The task is to find the strain along [1-100] under uniaxial stress at which Tc (hcp) has a density of 11.49 g/cm³. A deviation of 0.01 g/cm³ is allowed. Each run uses vdW-DF-cx in Quantum ESPRESSO. The runs are limited to -1.2, 0, +1.2 and +2.4 %.

The first setting tried is 0 %. It yields 11.58 g/cm³. So far the result is too high. Since stretching a crystal usually lowers its density, we move to +1.2 %. The result is 11.53 g/cm³.

A straight line through the last two runs reaches the target at about +2.2 %. The nearest available setting is +2.4 %. It gives 11.47 g/cm³. The settings +1.2 % and +2.4 % sit next to each other, and 11.49 g/cm³ lies between their results. The tolerance is not met by either. The nearest result is 11.47 g/cm³, from +2.4 %. A straight line through both results crosses 11.49 g/cm³ at about +2.0 %.

The table below lists all runs described above, in the order in which they were made.

| strain (%) | density (g/cm³) |
|---|---|
| 0 | 11.58 |
| 1.2 | 11.53 |
| 2.4 | 11.47 |